Which of 15 crystals that contain silver has a bulk modulus of 55 GPa, within 5 GPa? Calculations with PBEsol in VASP, one candidate at a time, can find out.

Earlier calculations already give the volume per atom of each candidate, as the table shows.

| candidate | volume per atom (Å³) |
|---|---|
| YAg2B2C (I4/mmm) | 13.3 |
| MgAgBO3 (P6_3/mmc) | 10.5 |
| Cs2YAgCl6 (Fm-3m) | 29.5 |
| MgAgBi (half-Heusler) | 24.3 |
| LiAg3Cl4 (Pm-3m) | 19.7 |
| Rb2AgBiCl6 (Fm-3m) | 29.9 |
| InAgS2 (I-42d) | 23.8 |
| TiAlAg (I4mm) | 15.9 |
| CaAgAs (P6_3/mmc) | 21.7 |
| NbAg3TeS3 (R3m) | 26.9 |
| Ag2ICl (P3m1) | 29.4 |
| CaAgP (P-62m) | 19.2 |
| NbAg (P4/mmm) | 16.8 |
| Cs3AgO (P6_3/mmc) | 38.6 |
| AgH (wurtzite) | 10.8 |

Earlier results for crystals that contain silver show that those with a larger volume per atom mostly have a lower bulk modulus, which helps guide the choice. First up is TiAlAg, with a result of 122 GPa. Since the value is above the target, NbAg3TeS3 follows, its volume per atom of 26.9 Å³ being larger. It returns 28 GPa. A linear estimate aims at a volume per atom of about 23.7 Å³, and InAgS2, at 23.8 Å³, is the nearest candidate remaining. It gives 63 GPa. The last two points suggest, along a straight line, a volume per atom near 24.5 Å³. Among those left, MgAgBi is closest at 24.3 Å³, and its result is 60 GPa. This is the crystal the search was looking for, found after four runs.